## Which pressure gives the wanted mean nearest-neighbour distance for TiWN2 (R-3m)

This search looks for the pressure that gives TiWN2 (R-3m) a mean nearest-neighbour distance of 2.123 Å. The tolerance is 0.001 Å. Each run uses PBE in VASP 6.6.1. Only 0, 1.5, 3 and 6 GPa can be used. Other settings are not available for runs.

At 0 GPa, the first calculation gives 2.133 Å. So far the result is too high. Since pressure usually brings the atoms closer together, the search moves to 3 GPa. That run gives 2.126 Å. The value moved toward the target but stopped short. So the next run goes further, to 6 GPa. The result is 2.119 Å. No setting meets the target. Its value, 2.123 Å, falls between the results for 3 GPa and 6 GPa. These two settings are neighbours. Both miss by more than the tolerance. 3 GPa comes closest, with 2.126 Å. Linear interpolation puts the target at about 4.3 GPa.